This search examines 8 crystals that contain titanium for a density of states near the Fermi level of 0.74 states/eV per atom, with a tolerance of 0.01 states/eV per atom. Each candidate is calculated individually with LDA, using VASP. The mean nearest-neighbour distance of each candidate is known from earlier calculations and is listed below.

| candidate | structure | mean nearest-neighbour distance (Å) |
|---|---|---|
| Ti2SnC | P6_3/mmc | 2.310 |
| TiNb2CN2 | P3m1 | 2.161 |
| Ti3Co3Si2Ge | P-62m | 2.376 |
| Sr2LaTiO6 | Fm-3m | 2.158 |
| MgTi | CsCl type | 2.844 |
| TiTa3N4 | P-6m2 | 2.173 |
| TiWN | P3m1 | 2.063 |
| TiC | P6_3mc | 2.008 |

The choice of candidates is guided by earlier results for crystals that contain titanium, in which a larger mean nearest-neighbour distance mostly accompanies a higher density of states near the Fermi level.

MgTi is calculated first. Its density of states near the Fermi level is 0.81 states/eV per atom.

Since the result is too high, the search moves to a smaller mean nearest-neighbour distance. The candidate Ti3Co3Si2Ge, whose mean nearest-neighbour distance is 2.376 Å, gives 0.74 states/eV per atom.

This result matches the target within the tolerance, so the crystal is the one being looked for. The search required two runs.